Crystals that contain iron: locating a target mean nearest-neighbour distance

Problem: find one of 13 crystals that contain iron with a mean nearest-neighbour distance of 2.44 Å, allowing 0.03 Å. Calculations use SevenNet-l3i5 in SevenNet 0.13.0, one candidate at a time. For all candidates, the mean atomic mass is available beforehand:

| candidate | mean atomic mass (u) |
|---|---|
| Fe3Pt2 (P4/mmm) | 111.5 |
| Fe3CoB4 (Pm) | 33.7 |
| CdFeIrPb (P4mm) | 141.9 |
| MnCdFePb (P4mm) | 107.6 |
| Fe7NiB4 (Amm2) | 41.1 |
| FePd2Pt (Pmmm) | 115.9 |
| Fe3Re (P6_3/mmc) | 88.4 |
| MnFe6Co (P4/mmm) | 56.1 |
| AlFe (CsCl type) | 41.4 |
| Fe2PdPt5 (Fmmm) | 149.2 |
| FeNi2Pt (Pmmm) | 92.1 |
| FeCO3 (R-3c) | 23.2 |
| MnFe2 (CdI2 type) | 55.5 |

For crystals that contain iron, earlier results indicate that the mean nearest-neighbour distance is mostly larger where the mean atomic mass is higher. The choice of candidates follows this trend.

The first candidate is MnCdFePb. Its mean nearest-neighbour distance comes out as 2.84 Å. The result exceeds the target. We therefore choose MnFe6Co, whose mean atomic mass is lower (56.1 u), and obtain 2.46 Å. This is the required crystal. The search took two runs.